**Search over the biaxial strain in the (001) plane for a target minimum direct gap of LaSF (P4/nmm)**

For LaSF (P4/nmm), the biaxial strain in the (001) plane giving a minimum direct gap of 1.262 eV (within 0.004 eV) is determined by a series of PBEsol runs in Quantum ESPRESSO. Calculations are available for -0.5, 0, +0.5 and +1 % only.

Starting at +0.5 %, a value of 1.317 eV is obtained. As the result is too high and its dependence on the setting is not yet known, 0 % is tried as a second point. It yields 1.289 eV. From the last two runs, a straight line suggests about −0.48 %. The closest setting available is −0.5 %, which yields 1.262 eV. This is within the tolerance, and the search is ended.